## Which biaxial strain in the (0001) plane brings NiCu (P-6m2) to the wanted mean nearest-neighbour distance

To find the biaxial strain in the (0001) plane at which the mean nearest-neighbour distance of NiCu (P-6m2) comes to 2.45 Å (within 0.01 Å), I did a series of PET-OMat-S calculations with UPET. For the setting itself, the options are limited to -3, -2, -1 and 0 %.

The run at 0 % came first, with 2.49 Å. With the current value too high, and given that stretching a crystal usually moves its atoms apart, the sensible next step was -2 %. It produced 2.45 Å. With that, the target of 2.45 Å is met within the tolerance, and the search is done.